Finding the biaxial strain in its plane that gives Si3H (single layer) a target electron affinity

At which biaxial strain in its plane does the electron affinity of Si3H (single layer) come to 3.330 eV, within 0.020 eV? To answer this, HSE06 calculations are run in Quantum ESPRESSO 7.5 at several settings. The calculations start from structures that were relaxed earlier with LDA. No run can be made at settings other than -2, -1, 0, +1 and +2 %.

Starting at 0 %, the calculation returns 3.517 eV. This is above the target, and a single run does not show which way to move, so a second run is made at +1 %. It gives 3.608 eV.

From the last two runs, a linear estimate puts the target at about -2.1 %. The run is made at -2 %, the nearest available setting, and gives 3.318 eV. That is close enough to the target of 3.330 eV, and the search stops after three runs.